## The volume per atom of Sn4SeS7 (P3m1) as a function of biaxial strain in the (0001) plane

At which biaxial strain in the (0001) plane does the volume per atom of Sn4SeS7 (P3m1) reach 23.9 Å³, within 0.1 Å³? This is answered here by calculations with PET-MAD-S 1.6+D3(BJ) in UPET. For reference, the available settings are -1.2, 0, +1.2 and +2.4 %, and no others.

At 0 %, the first calculation yields 23.3 Å³. The value so far is too low. Since stretching a crystal usually gives it more volume, the next run moves to +1.2 %, which gives 23.6 Å³.

A straight line through the last two runs reaches the target at about +2.4 %. The nearest available setting is +2.4 %, which gives 23.9 Å³. With this, the target of 23.9 Å³ is reached within the tolerance, and no further runs are needed.